**On the strain along [010] under uniaxial stress needed for a given minimum direct gap in Mg2GeSe2O2 (Cm)**

At which strain along [010] under uniaxial stress does the minimum direct gap of Mg2GeSe2O2 (Cm) reach 0.57 eV, within 0.01 eV? Calculations with PBEsol in VASP answer this. Runs could be performed at -4.5, -3, -1.5 and 0 % and at no other settings.

The first run, at 0 %, gives 0.70 eV. With the first run placed at the extreme end of the range and its result too high, the search could only move in one direction. −1.5 % was therefore tried next, giving 0.64 eV.

By a linear estimate from the last two runs, the target lies at about −3.3 %. At −3 %, the nearest setting available, the value is 0.57 eV. That result is within the tolerance, and no further runs were needed.